Selecting from crystals that contain nickel by target shear modulus

Among 9 crystals that contain nickel, the task is to find a crystal whose shear modulus is 28.27 GPa to within 3.00 GPa. The shear modulus is calculated with PET-OMat-S, in UPET, candidate by candidate.

For each candidate, the volume per atom from earlier calculations is as follows.

```
candidate     structure  volume per atom (Å³)
HfCoNi            P-4m2                13.595
AlNi             P4/mmm                12.016
YNi3         Cu3Au type                14.221
LiLa2NiSb4        P-4m2                24.996
CoNi2Cu            P3m1                11.047
Fe2CoNi3Pt2        Pmm2                12.384
CrNiAs2           P-3m1                15.045
ZnCd2NiF8          Immm                13.921
Al6Co2NiRu3        Cmmm                12.742
```

Earlier results for crystals that contain nickel show that those with a larger volume per atom mostly have a lower shear modulus, which guides the choice.

First comes CrNiAs2. Its shear modulus is 49.74 GPa. Too high, so the search moves to a larger volume per atom and takes LiLa2NiSb4, with 24.996 Å³. The result is 29.15 GPa. Close enough to 28.27 GPa, so this crystal is the one looked for.